At which biaxial strain in the (0001) plane does WSeS (P-3m1) attain a volume per atom of 19.14 Å³, to within 0.07 Å³? This was determined from PET-OMat-S+D3(BJ) calculations performed with UPET 0.3.1. Calculations are available only at the following settings: -2.4, -1.2, 0, +1.2 and +2.4 %.

An initial calculation at -1.2 % yields 18.45 Å³. It is known that stretching a crystal usually gives it more volume. As the value so far was too low, the search moved to 0 %, where the result was 18.80 Å³. A straight line through the last two runs reaches the target at about +1.2 %. The nearest available setting, +1.2 %, gives 19.13 Å³. This lies within the tolerance of the target value, and the search therefore stops here.